A band gap of 0.6 eV, within 0.1 eV, is the target for a search among 9 crystals that contain lead. Each candidate is calculated in turn with HSE06@PBE in GPAW. Structural relaxation had been carried out separately, with PBEsol, prior to these calculations. Each candidate is listed below with its known mean atomic mass.

| candidate | structure | mean atomic mass (u) |
|---|---|---|
| ZnPb2Se3 | P3m1 | 119 |
| Pb7TeSe6 | C2/m | 147 |
| Cs2GePbBr6 | Fm-3m | 103 |
| GePbSeS3 | P1 | 76 |
| PbSnS2 | R-3m | 98 |
| WPbSe4 | I4_1/a | 118 |
| CaHf2PbO6 | Pmm2 | 70 |
| Cs2Pb2Br3Cl3 | Pmm2 | 103 |
| Nb2PbO6 | P-31m | 54 |

Earlier results for crystals that contain lead show that those with a higher mean atomic mass mostly have a smaller band gap. For crystals that contain lead, this is used to guide the choice. The search starts with Cs2Pb2Br3Cl3, which gives 2.4 eV. A higher mean atomic mass is sought because the last value is too high. The candidate Pb7TeSe6 (147 u) is taken and gives 0.6 eV. The target of 0.6 eV is met, so this is the crystal that was looked for.